Calculations with r2SCAN in VASP 6.6.1 are used to find the biaxial strain in the (001) plane at which LaHO2 (P2_1/m) has a minimum direct gap of 4.654 eV. A deviation of up to 0.005 eV is accepted. Only -4.5, -3, -1.5 and 0 % are possible as settings for the runs.

Starting at 0 %, the calculation gives 4.596 eV.

An end setting was tried first, and the value it gave lies below the target. The remaining candidates are therefore all on one side. −1.5 % is next and yields 4.651 eV. This is within the tolerance, and the search ends after two runs.